## A worked example: setting the density of NbRu (P4/mmm) through the strain along [110] under uniaxial stress

The task is to find the strain along [110] under uniaxial stress at which NbRu (P4/mmm) has a density of 10.369 g/cm³, allowing a deviation of 0.005 g/cm³. To do so, we perform calculations with PBEsol in VASP. The available settings are limited to -2.4, -1.2, 0, +1.2 and +2.4 %, and the answer must be sought among these.

A first calculation is made at 0 %. The result is 10.425 g/cm³.
The current value is too high. From physics we expect the following: stretching a crystal usually lowers its density. Following this, we continue with +1.2 % and obtain 10.398 g/cm³.
The last two runs define a straight line, which crosses the target at approximately +2.5 %. At the nearest available setting, +2.4 %, we obtain 10.368 g/cm³.
Since this value is close enough to the target of 10.369 g/cm³, the search is complete. It took three runs.